Which of 12 point defects in crystals that contain silicon has a defect formation energy of 3.323 eV, within 0.100 eV? We calculate the defect formation energy for one candidate at a time, with PBEsol in GPAW. Here is the maximum shift of a host atom of each candidate, as found in earlier calculations.

| candidate | crystal structure | defect | max. shift of a host atom (Å) |
|---|---|---|---|
| Si3Ge3N8 | R3 | N interstitial, cell of 29 atoms | 0.7 |
| Si3Ge | C2/m | Si interstitial, cell of 33 atoms | 0.3 |
| SiC | Cmc2_1 | Si vacancy (site 1 of 2), +2% biaxial strain in the (11-20) plane, cell of 31 atoms | 0.4 |
| TiTa2WSi4 | Pmm2 | Ta vacancy (next to 6 Si, 2 Ta and 4 W), cell of 31 atoms | 0.3 |
| SiGe3C4 | Cm | C vacancy (site 4 of 4), cell of 31 atoms | 0.2 |
| Si3Ge4Sn | P-43m | Si interstitial, cell of 33 atoms | 0.2 |
| NbAlSiC | R3m | Al-on-Si antisite, cell of 28 atoms | 0.1 |
| SiGe2 | C2/m | Si vacancy (next to 2 Ge and 2 Si), cell of 35 atoms | 2.0 |
| SiGe | P3m1 | Ge-on-Si antisite (site 1 of 4), cell of 32 atoms | 0.0 |
| Li15Si4 | I-43d | Li vacancy (12-fold site), cell of 37 atoms | 0.2 |
| SiSn3C4 | P-43m | H interstitial, cell of 33 atoms | 0.2 |
| MoSi3C4 | P3m1 | Mo vacancy, cell of 31 atoms | 0.2 |

Earlier results show a rule for point defects in crystals that contain silicon: if the maximum shift of a host atom is larger, the defect formation energy is mostly higher too. The choice follows this rule.

1. The calculation for the N interstitial in Si3Ge3N8, the first candidate, gives 3.473 eV.
2. The result is above the target, so we move to a smaller maximum shift of a host atom. The crystal the Si vacancy in SiC, at 0.4 Å, gives 6.589 eV.
3. Against the rule of thumb, the Si vacancy in SiC took us away from the target. The maximum shift of a host atom alone does not decide the result, so the search goes on. Since the value is too high, the next candidate has a smaller maximum shift of a host atom: the Ge-on-Si antisite in SiGe with 0.0 Å, giving 0.069 eV.
4. Since the value is too low, the next candidate has a larger maximum shift of a host atom: the Si interstitial in Si3Ge with 0.3 Å, giving 3.354 eV.

That matches 3.323 eV closely enough, and we have found our crystal.